Among 10 crystals of three elements, one with an effective hole mass of 2.11 mₑ, within 0.07 mₑ, was sought. Candidates were calculated one after another with PBEsol, using GPAW 26.7.0. The following table lists the band gap of every candidate, as obtained in earlier calculations.

| candidate | band gap (eV) |
|---|---|
| TiGe3O6 (P4/mmm) | 1.79 |
| Li9BiSb2 (Immm) | 0.59 |
| Al3InP4 (P-43m) | 1.64 |
| In6AsP5 (Pm) | 0.36 |
| Hf2In2O7 (C2/m) | 2.63 |
| ZnGeO3 (R-3) | 2.32 |
| Zr3GeO8 (C2/m) | 2.22 |
| Mg3Te2S (P-3m1) | 0.43 |
| NaLi7Se4 (P-43m) | 2.92 |
| SrCaO2 (R-3m) | 3.32 |

Earlier results for crystals of three elements showed that those with a larger band gap mostly had a larger effective hole mass, and this guided the choice of candidates. Mg3Te2S was calculated first. Its effective hole mass was 0.32 mₑ. The value lay below the target, so Hf2In2O7, with a larger band gap (2.63 eV), followed. It gave 2.15 mₑ. With this result the crystal sought was found, and no further candidates were calculated.